## Finding the biaxial strain in the (100) plane that gives SiGeN2O (P2_1) a chosen density

Our task is to find the biaxial strain in the (100) plane at which SiGeN2O (P2_1) has a density of 3.558 g/cm³, within 0.020 g/cm³. Calculations with PBE, run in VASP 6.6.1, will answer it. Only the settings -3, -1.5, 0, +1.5 and +3 % are open to calculation, and no values in between can be tried.

The search opens with a run at 0 %, which gives 3.644 g/cm³.

So far the value is too high. Physics gives a clear hint here: stretching a crystal usually lowers its density. Following that hint, we move to +3 % and obtain 3.497 g/cm³.

Drawing a straight line through the last two results, we expect the target at roughly +1.8 %. We run at +1.5 %, the closest available setting, and obtain 3.567 g/cm³.

This meets the tolerance, and no further runs are needed.

The following table summarizes each run described so far, keeping the order in which they were made.

```
strain (%)  density (g/cm³)
0                     3.644
3                     3.497
1.5                   3.567
```